**A search among films with (001) faces for a prescribed surface energy**

Which of 12 films with (001) faces has a surface energy of 0.32 J/m² (tolerance 0.08 J/m²)? Candidates are evaluated sequentially with PET-OMat-S in UPET 0.3.1.

Previously calculated mean nearest-neighbour distances for all candidates are as follows.

| candidate | crystal structure | film | mean nearest-neighbour distance (Å) |
|---|---|---|---|
| ZrN(001) | rock salt | 20.5 Å | 2.264 |
| TaNb2C3(001) | I4/mmm | 13.4 Å | 2.187 |
| RhRu2(001) | Cmcm | 10.7 Å | 2.604 |
| Ti2AlCu(001) | P2_1/m | 15.0 Å | 2.629 |
| BaAg2SnSe4(001) | I222 | 8.6 Å | 2.660 |
| Zr2AlN3(001) | I4/mmm | 6.7 Å | 2.077 |
| ZrC(001) | rock salt | 4.7 Å | 2.231 |
| MnFe2Ni3(001) | P2/m | 12.2 Å | 2.476 |
| ZrTiO4(001) | P2_1 | 10.2 Å | 1.930 |
| PdBiSb(001) | P-1 | 19.0 Å | 2.792 |
| Pt2Ge3(001) | Pnma | 9.3 Å | 2.489 |
| In(001) | I-43d | 9.0 Å | 3.094 |

The selection is guided by earlier results for films with (001) faces: in these, the surface energy mostly falls as the mean nearest-neighbour distance rises. The first candidate, Zr2AlN3(001), gives a surface energy of 1.26 J/m². This is above the target, so the next candidate has a larger mean nearest-neighbour distance: MnFe2Ni3(001), with a mean nearest-neighbour distance of 2.476 Å. It gives 2.12 J/m². MnFe2Ni3(001) departs from the assumed trend, so factors other than mean nearest-neighbour distance also contribute. The search continues. Since the result is too high, the next candidate has a larger mean nearest-neighbour distance. In(001), with 3.094 Å, gives 0.36 J/m². The target of 0.32 J/m² is met by In(001), with 0.36 J/m², after three runs in total.